Which of 13 crystals that contain lithium has an effective electron mass of 0.29 mₑ, within 0.05 mₑ, is examined here with r2SCAN+rVV10 in VASP 6.6.1, the effective electron mass being calculated for one candidate at a time. The crystal structures had previously been relaxed with r2SCAN. The band gap of each candidate, known from earlier calculations, is listed in the following table.

| candidate | band gap (eV) |
|---|---|
| K3LiO2 (Pn-3m) | 2.0 |
| Cs2LiLuCl6 (R-3m) | 5.9 |
| LiBiTe2 (I4_1/amd) | 0.5 |
| K2LiLuCl6 (R-3m) | 5.7 |
| Li2SeO4 (P2_1/c) | 5.0 |
| Li2SO4 (P2_1/c) | 6.8 |
| Li2TiWO6 (P4/mmm) | 0.6 |
| LiInSeS (I2_12_12_1) | 2.4 |
| NaLiBi2Te4 (I-4m2) | 0.6 |
| LiSbS3 (R3c) | 0.7 |
| Li8SeS3O16 (P1) | 5.5 |
| Rb3LiO2 (Pn-3m) | 1.4 |
| Na3LiO2 (Pn-3m) | 3.1 |

The choice of candidates was guided by earlier results for crystals that contain lithium, according to which those with a larger band gap mostly show a larger effective electron mass.

Calculation of K2LiLuCl6 as the first candidate yields 0.61 mₑ. The result lies above the target. Accordingly, Na3LiO2, whose band gap of 3.1 eV is smaller, is calculated next and gives 0.41 mₑ. The last two results, joined by a straight line, indicate a band gap of approximately 1.5 eV. The candidate closest to this, Rb3LiO2 (1.4 eV), gives 0.40 mₑ. This result is too high, so a crystal with a smaller band gap is taken next: Li2TiWO6, with a band gap of 0.6 eV. It gives 0.28 mₑ. This crystal is therefore the one that was sought, and the search was concluded after four runs.